**The mean nearest-neighbour distance of GaN (wurtzite) as a function of biaxial strain in the (0001) plane: work so far**

The question for GaN (wurtzite) is at which biaxial strain in the (0001) plane its mean nearest-neighbour distance reaches 1.9587 Å, within 0.0007 Å. We answer it with PET-OMAD-S calculations in UPET 0.3.1. The setup allows runs at 0, +1, +2 and +3 % only, and nothing in between.

Our first calculation was done at 0 %. It gives 1.9461 Å.

Our current value was too low. Physics helps here: stretching a crystal usually moves its atoms apart. That fixes the side of the next setting, +1 %, and the run there gave 1.9566 Å.

The direction was right, but the step was too short. At +3 %, further along, the result is 1.9606 Å.

Taking a straight line through the last two runs, we expect the target near +2.1 %. The run at +2 %, the nearest setting available, gives 1.9589 Å.

That result falls inside the tolerance, and the search ends after four runs.

For reference, all of these runs are collected in the following table in the order they were carried out.

```
strain (%),mean nearest-neighbour distance (Å)
0,1.9461
1,1.9566
3,1.9606
2,1.9589
```